Calculations with PBEsol in Quantum ESPRESSO serve to find the biaxial strain in the (001) plane at which the volume per atom of GaB2N3 (Imm2) equals 7.33 Å³ within 0.02 Å³. Runs could be performed at -1.6, -0.8, 0, +0.8 and +1.6 % and at no other settings.

The first run, at 0 %, gives 7.41 Å³. The value so far is too high. Since stretching a crystal usually gives it more volume, the next setting is -1.6 %, which gives 7.25 Å³. Drawn through the last two runs, a straight line meets the target at about -0.80 %. The next run is at -0.8 %, the nearest setting, and gives 7.33 Å³. This is close enough to the target, and three runs suffice.